# Tuning the volume per atom of CsI (rock salt) by biaxial strain in the (001) plane

We searched for the biaxial strain in the (001) plane that brings the volume per atom of CsI (rock salt) to 62.3 Å³ within 0.3 Å³, calculating each setting with r2SCAN in VASP 6.6.1. Calculations are available only at -3, -1.5, 0, +1.5 and +3 %, so the answer is limited to these settings.

A first calculation at 0 % yields 59.1 Å³.
Given that stretching a crystal usually gives it more volume, a value that is too low points toward +1.5 %, and the run there gave 60.7 Å³.
By a linear estimate from the last two results the target lies near +3.0 %, so the next run was at +3 %, the closest available, giving 62.4 Å³.
This lies within the tolerance around the target of 62.3 Å³, so the search ends after three runs.